# Search among crystals that contain indium for a prescribed minimum direct gap

PBE calculations in GPAW 26.7.0 are used to identify, among 15 crystals that contain indium, a crystal whose minimum direct gap equals 1.248 eV within 0.100 eV. One candidate is calculated at a time. The geometries used here were obtained from an earlier relaxation with PBEsol.

For every candidate, the mean atomic mass is already available and is listed below.

| candidate | structure | mean atomic mass (u) |
|---|---|---|
| AlGa2InO6 | P-3m1 | 37.72 |
| GaInB2N4 | I-4 | 32.77 |
| Ga4InP5 | I-4 | 54.86 |
| Al2GaInN4 | Cm | 36.82 |
| ScAlGaInO6 | Cm | 35.25 |
| In2CdSe4 | I-42m | 93.99 |
| LaIn2AsO6 | P-3m1 | 53.95 |
| ScIn2N3 | Cmc2_1 | 52.77 |
| CsInMo2O8 | P-3m1 | 47.30 |
| Cs2LiInCl6 | P4/mmm | 60.03 |
| Ga2In2AsP3 | Pmm2 | 67.12 |
| InAsO4 | P3_121 | 42.29 |
| MgTiIn2N4 | P-6m2 | 44.73 |
| AlGaIn4N6 | Cm | 53.34 |
| InS | Pnnm | 73.44 |

The choice of candidates is guided by earlier results for crystals that contain indium, in which those with a higher mean atomic mass mostly show a smaller minimum direct gap.

For ScIn2N3, chosen as the starting candidate, the minimum direct gap is found to be 1.749 eV.

As the result is too high, Cs2LiInCl6 is calculated next, its mean atomic mass of 60.03 u being higher. It yields 1.314 eV.

With this value, the target of 1.248 eV is reached, and this crystal was taken as the answer after two runs.